# Matching a target band gap within a set of crystals that contain silicon

Which of 11 crystals that contain silicon has a band gap of 2.09 eV, within 0.20 eV? Candidates were calculated one after another with TPSS in VASP.

Values of the mean nearest-neighbour distance from earlier calculations are available for all candidates and are collected in the table below.

```
candidate  structure  mean nearest-neighbour distance (Å)
Y2SiGeO7          Cm                                1.790
VSi2          I4/mmm                                2.544
TiSiO4          Imm2                                1.675
HfCo2Si2      I4/mmm                                2.349
VSi2          P6_422                                2.474
SiSe2         C222_1                                2.302
MoSi2         I4/mmm                                2.599
ZnSiN2          P3m1                                1.784
Si2GeN4          R3m                                1.849
SiC3             R3m                                1.650
CaSiAs2        I-42d                                2.507
```

Earlier results for crystals that contain silicon show that those with a larger mean nearest-neighbour distance mostly have a smaller band gap, and this trend guided the choice of candidates.

We began with TiSiO4, whose band gap comes out as 3.86 eV. With the value above the target, we turned to SiSe2, whose mean nearest-neighbour distance is larger at 2.302 Å, giving 2.09 eV. The search among crystals stopped here, with the sought crystal identified after two runs.